Required pressure for a given lattice parameter a of Cs2InAgCl6 (Fm-3m)

The question is at which pressure the lattice parameter a of Cs2InAgCl6 (Fm-3m) reaches 10.4550 Å, within 0.0100 Å. I answer it with PET-OMat-S+D3(BJ) calculations in UPET. The settings open to me are 0, 0.5, 1, 1.5 and 2 GPa. Nothing in between can be run.

Starting point: 1.5 GPa, with a result of 10.3486 Å. Status: the value is too low. From physics, pressure usually shortens the lattice parameters. I therefore ran 0.5 GPa next, which returned 10.4505 Å. That meets the target within tolerance. I ended the search after two runs.